The target is a mean nearest-neighbour distance of 2.95 Å, within 0.05 Å, among 12 crystals of three elements. We evaluate the candidates singly with r2SCAN in the unnamed plane-wave code.

We start from the mean atomic mass, which the table gives for each candidate.

<table>
<tr><th>candidate</th><th>structure</th><th>mean atomic mass (u)</th></tr>
<tr><td>MgZn4O5</td><td>I4/mmm</td><td>36.58</td></tr>
<tr><td>CuPd2Sn</td><td>P4/mmm</td><td>98.77</td></tr>
<tr><td>NiPd3Si8</td><td>Pm-3m</td><td>50.22</td></tr>
<tr><td>ZrSiO4</td><td>P4/nbm</td><td>30.55</td></tr>
<tr><td>In3Ag5S4</td><td>Cm</td><td>84.34</td></tr>
<tr><td>MnInPd2</td><td>Heusler</td><td>95.65</td></tr>
<tr><td>CoNi3Si8</td><td>I4/mmm</td><td>38.31</td></tr>
<tr><td>Pb2TeS</td><td>Pmmm</td><td>143.51</td></tr>
<tr><td>Al2GeSe</td><td>I-42d</td><td>51.39</td></tr>
<tr><td>TiSiO4</td><td>Pmma</td><td>23.32</td></tr>
<tr><td>Ca2Mn2O5</td><td>Pbam</td><td>30.00</td></tr>
<tr><td>ZrSi3O8</td><td>Cmmm</td><td>25.29</td></tr>
</table>

The search draws on earlier results for crystals of three elements, in which the mean nearest-neighbour distance is mostly larger where the mean atomic mass is higher.

ZrSiO4 comes first and gives 1.75 Å.

Since the value lies below the target, we choose a higher mean atomic mass and calculate Pb2TeS (143.51 u), which gives 3.06 Å.

Since the value lies above the target, we choose a lower mean atomic mass and calculate CuPd2Sn (98.77 u), which gives 2.72 Å.

The search rule, applied to the results so far, puts the mean atomic mass of the wanted crystal between 98.77 u and 143.51 u. No remaining candidate has a mean atomic mass in that window, so the screening stops here. The nearest value comes from Pb2TeS, with 3.06 Å.